The aim is to determine the biaxial strain in the (0001) plane at which the maximum zone-centre phonon frequency without LO shift of Ga2S3 (R-3c) reaches 335.38 cm⁻¹ to within 1.00 cm⁻¹. The question is addressed through calculations with PBE in GPAW. Runs were possible at 0, +1.2, +2.4 and +3.6 % only, and the discussion below is confined to these settings.

The search begins at 0 %, where the result is 354.01 cm⁻¹. An extreme setting was chosen for the first run, and the result exceeds the target. Consequently the search is confined to one side of the range. The next run, at +2.4 %, returns 334.99 cm⁻¹. As this value is within the tolerance of the target, the search is concluded, having required two runs in total.